At which biaxial strain in the (0001) plane does Al2Co2Cu3 (R3m) reach an in-plane stress of -1.6 GPa, within 0.3 GPa? I worked this out with PBEsol calculations in VASP 6.6.1. For the setting itself, the options are limited to -1, -0.5, +0.5 and +1 %.

At +0.5 %, the first result was 1.5 GPa.

With the current value too high, and given that more stretching needs more tensile stress, the sensible next step was -1 %. It produced -3.4 GPa.

The last two runs, joined by a straight line, point to roughly -0.45 %. I used -0.5 %, the closest available, and it gave -1.6 GPa.

Since that falls inside the tolerance, no further runs were needed. In total it took three runs.